**Which of the crystals that contain strontium comes closest to the wanted transverse speed of sound**

The goal is a transverse speed of sound of 3.8 km/s, within 0.1 km/s, among 15 crystals that contain strontium. The candidates are calculated one by one with PET-OMat-S in UPET.

Earlier calculations already give the volume per atom of each candidate, as listed in the table below.

| candidate | volume per atom (Å³) |
|---|---|
| SrPd2 (cubic Laves) | 20.82 |
| Sr3Mg3N4 (P2/m) | 18.66 |
| SrTiO3 (cubic perovskite) | 12.26 |
| SrEu3O4 (Pm-3m) | 16.72 |
| Sr2VSbO6 (Pm) | 16.18 |
| Sr7CaIn2Bi2 (Fmm2) | 40.43 |
| Sr2MnS4 (I4/mmm) | 22.93 |
| SrAs2O6 (P-31m) | 12.98 |
| SrCoGe2O6 (C2/c) | 13.06 |
| Sr2TaFeO6 (P4/mmm) | 13.04 |
| SrHfN2 (R-3m) | 14.43 |
| Ba3SrSi8 (R32) | 25.33 |
| SrLaPd4Ge4 (Pmmn) | 20.11 |
| Sr2MnFeO6 (P4/mmm) | 11.81 |
| BaSrMn2O6 (Fm-3m) | 12.33 |

Since earlier results for crystals that contain strontium show that those with a larger volume per atom mostly have a lower transverse speed of sound, we let the volume per atom guide which candidate comes next.

The first candidate is Sr7CaIn2Bi2, and its transverse speed of sound comes out as 1.5 km/s. Because the result is too low, we choose SrPd2 next, whose volume per atom of 20.82 Å³ is smaller. Its value is 2.0 km/s. Below target. The next choice is SrTiO3, with a smaller volume per atom of 12.26 Å³. Its result is 4.7 km/s. Drawing a straight line through the two latest results suggests a volume per atom of roughly 15.11 Å³. The closest remaining crystal is SrHfN2, at 14.43 Å³, which yields 3.6 km/s. The linear estimate from the last two results is a volume per atom of about 14.04 Å³, so we take SrCoGe2O6, whose volume per atom of 13.06 Å³ is nearest among those left. It gives 3.0 km/s. With SrCoGe2O6 the value moved the wrong way, so factors other than the volume per atom must play a part. The search goes on. Because the result is too low, we choose BaSrMn2O6 next, whose volume per atom of 12.33 Å³ is smaller. Its value is 3.7 km/s. That matches the target of 3.8 km/s closely enough, and this crystal is the one the search was after.